Which of 12 crystals that contain caesium has a bulk modulus of 17 GPa, within 1 GPa? We calculate the bulk modulus one candidate at a time with r2SCAN in the unnamed code.

The table below lists the formation energy for every candidate, taken from earlier calculations.

```
candidate     structure  formation energy (eV/atom)
CsMgBi           P4/nmm                       -0.63
Cs2PtI2Cl2         Cmmm                       -1.43
Cs2TaNbO6        P4/mmm                       -2.55
Cs2CuAuO2          C2/m                       -1.00
Cs2GePbI6         Fm-3m                       -1.19
CsBa2AsBr2        P-6m2                       -1.91
CsKPdBr4           Pmmm                       -1.47
Cs3Rb2Ca2As3       Imm2                       -0.72
CsLiWO4           F-43m                       -2.42
CsScMo2O8         P-3m1                       -2.60
Cs2LiGaH4F2        C2/m                       -1.22
Cs2Rb3KBr6         Cmmm                       -2.06
```

For crystals that contain caesium, earlier results suggest that the bulk modulus is mostly lower where the formation energy is higher, and the search follows this trend. Cs2GePbI6 comes first, and its bulk modulus is 19 GPa. The value is above the target. The next candidate should have a higher formation energy. Cs2CuAuO2 has -1.00 eV/atom, and it gives 20 GPa. The result for Cs2CuAuO2 moved away from the target, against the rule of thumb, so the formation energy is not all that counts. We continue the search. To bring the value down, the search moves to a higher formation energy and takes Cs3Rb2Ca2As3 (-0.72 eV/atom), which gives 20 GPa. To bring the value down, the search moves to a higher formation energy and takes CsMgBi (-0.63 eV/atom), which gives 17 GPa. With this result the crystal meets the target of 17 GPa, and we stop after four runs.